Which of 10 crystals that contain cerium reaches a density of 13.0 g/cm³ within 0.2 g/cm³? We answer this by calculating each candidate in turn with PBEsol in VASP.

The known mean atomic mass of all candidates appears in the table below.

| candidate | mean atomic mass (u) |
|---|---|
| CeCdCuO4 (I4mm) | 54 |
| Ce3HfO8 (Pm-3m) | 61 |
| LaCeO3 (P3m1) | 65 |
| CePdAs (P6_3/mmc) | 107 |
| Ba2CeZrO6 (P4/mmm) | 60 |
| CeAuBiSb (Pmm2) | 167 |
| CeRu4Sb12 (Im-3) | 118 |
| CePt (CsCl type) | 168 |
| CeMoSi (P4/nmm) | 88 |
| CeCu2Ge2 (I4/mmm) | 82 |

The search draws on earlier results for crystals that contain cerium, in which the density is mostly higher where the mean atomic mass is higher.

For CeMoSi, the first candidate, we obtain a density of 7.5 g/cm³. Too low. The next candidate, CePt, has a higher mean atomic mass (168 u) and yields 12.9 g/cm³. It is the crystal the search is after, so no further candidate is checked.